The task is to find the strain along [0001] under uniaxial stress at which InSe (P-6m2) has a band gap of 0.39 eV, within 0.01 eV, using LDA calculations in FLEUR MaX-R8.1. The atoms sit where a prior relaxation with HSE06+D3 placed them. The search is confined to 0, +0.8, +1.6 and +2.4 %, as these are the only settings at which runs can be made.

A first calculation is made at 0 %. It returns 0.22 eV. With the first run at a limit of the range and its value too low, the remaining candidates all lie on one side. Trying +0.8 % next gives 0.28 eV. A linear estimate puts the target at about +2.27 %. With +2.4 % as the closest available setting, the calculation returns 0.39 eV. With that, the target of 0.39 eV is met within the tolerance after three runs.